## Finding the pressure at which ReO3 (ReO3 type) reaches a chosen volume per atom

This part asks at which pressure the volume per atom of ReO3 (ReO3 type) comes to 12.85 Å³, with a tolerance of 0.04 Å³. To answer this, calculations were run with PBEsol in GPAW 26.7.0. No settings other than 0, 5, 10, 15 and 20 GPa can be used in the calculations.

At 0 GPa, the first calculation gives 13.11 Å³. Because pressure lowers the volume per atom, and the value at this point is too high, it makes sense to move to 10 GPa. This run gave 12.65 Å³. Drawing a straight line through the last two results puts the target at about 5.7 GPa. The closest available setting is 5 GPa, and there the value is 12.87 Å³. This meets the target of 12.85 Å³ within the tolerance, and the search ends.

To make the steps easier to follow, every run described above is listed in the table below in the order it was made.

| pressure (GPa) | volume per atom (Å³) |
|---|---|
| 0 | 13.11 |
| 10 | 12.65 |
| 5 | 12.87 |